# Search for the biaxial strain in the (001) plane that gives Mn3Ga (Fm-3m) the wanted volume per atom

The aim is to find the biaxial strain in the (001) plane at which Mn3Ga (Fm-3m) has a volume per atom of 12.12 Å³ (within 0.01 Å³), using SevenNet-l3i5 calculations carried out with SevenNet 0.13.0. Runs are restricted to -1, -0.5, 0, +0.5 and +1 %.

The search begins at 0 %, where the result is 11.99 Å³.

So far the result is too low, and stretching a crystal usually gives it more volume. The search therefore moves to +1 %, where the value is 12.11 Å³.

This lies within the tolerance, so the search ends here.